Finding the biaxial strain in the (0001) plane at which ScAlGa2N4 (P3m1) reaches a target band gap

Exercise: at which biaxial strain in the (0001) plane does the band gap of ScAlGa2N4 (P3m1) reach 2.172 eV, within 0.020 eV? Calculations with LDA in GPAW answer this. A separate method, PBE, was used to relax the structures first. Only the settings 0, +1.2, +2.4 and +3.6 % can be used for runs.

Run 1, at 0 %, gives 2.447 eV. Too high already at the end setting: this leaves only the settings on one side. Trying +1.2 % next gives 2.363 eV.

By a straight line through the last two runs, the target lies at about +3.9 %. Running +3.6 %, the closest available, yields 1.961 eV. A linear estimate gives about +2.3 %. The nearest setting that can be run is +2.4 %. It gives 2.166 eV. Close enough to 2.172 eV, within the tolerance. Done.